Here the question is which of 8 crystals of space group I4mm reaches a formation energy of -1.33 eV/atom, give or take 0.10 eV/atom. The formation energy is computed for one candidate at a time, with PW91 in SIESTA 5.4.2.

The table below gives the mean nearest-neighbour distance for each candidate, taken from earlier calculations.

\begin{tabular}{lr}
\hline
candidate & mean nearest-neighbour distance (Å) \\
\hline
Li4Zr3Ti & 2.987 \\
Li4ZrTi3 & 2.868 \\
BaSrTi2O6 & 2.088 \\
NbWO5 & 1.881 \\
HfWO5 & 1.875 \\
VWO5 & 1.822 \\
WGeO5 & 1.835 \\
Cs2HgPdICl5 & 2.711 \\
\hline
\end{tabular}

Among crystals of space group I4mm, a larger mean nearest-neighbour distance has mostly gone with a higher formation energy in earlier results. This guides which candidate to try next.

Li4Zr3Ti is the first candidate. Its result is 0.10 eV/atom.

This is too high, so we move to a crystal with a smaller mean nearest-neighbour distance: Cs2HgPdICl5, with 2.711 Å. It gives -1.32 eV/atom.

With this result inside the tolerance, the search stops here, after two runs.